This search looks among 12 crystals that contain titanium for one with a band gap of 4.424 eV, within 0.060 eV. Candidates are calculated one by one with LDA+U in SIESTA. The crystal structures were relaxed beforehand with another method, PBE.

The table below gives the mean atomic mass of each candidate, which is already known.

| candidate | structure | mean atomic mass (u) |
|---|---|---|
| Na2TiWO6 | R3 | 37 |
| CaHfTiPbO6 | I-4 | 57 |
| Sr2TiSnO6 | Amm2 | 44 |
| ZrHfTi2O8 | C222 | 41 |
| Ba2TiSnO6 | P4/mmm | 54 |
| Ba4Ti5PbO15 | P4/mmm | 49 |
| TiZnO3 | R-3 | 32 |
| MgTi2ZnO6 | R3 | 28 |
| CaTiO3 | I4/mcm | 27 |
| HfTiSi2N4O2 | P1 | 37 |
| Ba2ZrTiO6 | P4/mmm | 51 |
| TiSi2O6 | C2 | 22 |

We choose candidates using a trend in earlier results for crystals that contain titanium. In these, the band gap is mostly smaller when the mean atomic mass is higher. The first candidate is Na2TiWO6. Its band gap comes out at 2.221 eV. This is under the target. Next is TiSi2O6, with a lower mean atomic mass of 22 u. The result is 4.389 eV. The result is close enough to the target of 4.424 eV. This crystal is the answer, found after two runs.